The 11 candidates are films that contain carbon, and the aim is an electron affinity of 4.09 eV within 0.09 eV. Calculations use PBE in CP2K, one candidate per run. A separate PBEsol relaxation preceded these calculations. Values of band gap from earlier calculations are given for each candidate in the table below.

| candidate | crystal structure | film | band gap (eV) |
|---|---|---|---|
| HfC(110) | zinc blende | 3.5 Å | 0.641 |
| Ge2SnC3(010) | Imm2 | 10.0 Å, H-capped | 1.948 |
| Pt2GeCO2(010) | Pc | 10.8 Å | 0.520 |
| Si2Ge2SnC(100) | Imm2 | 3.6 Å | 0.797 |
| TaSiC2(11-20) | R3m | 6.4 Å | 0.189 |
| TaSi3C4(11-20) | P3m1 | 6.3 Å | 0.520 |
| SnC(11-20) | wurtzite | 7.1 Å, H-capped | 2.868 |
| Si2Ge3C(010) | Cm | 3.6 Å | 0.765 |
| HfSiC2(11-20) | P3m1 | 8.3 Å | 0.958 |
| Si2GeC(100) | Pmn2_1 | 10.1 Å | 0.299 |
| Si2PbC3(11-20) | P3m1 | 9.9 Å | 0.473 |

Previous results for films that contain carbon indicate that a larger band gap mostly comes with a smaller electron affinity. Candidates were chosen with this in mind.

1. A first calculation, for Ge2SnC3(010), gives 2.34 eV.
2. To bring the result up, HfC(110) is calculated next, with a smaller band gap of 0.641 eV. It gives 3.11 eV.
3. The result is too low, so a crystal with a smaller band gap is taken next: TaSiC2(11-20), with 0.189 eV. It gives 4.04 eV.

This crystal matches the target, so the search is stopped. Total: three runs.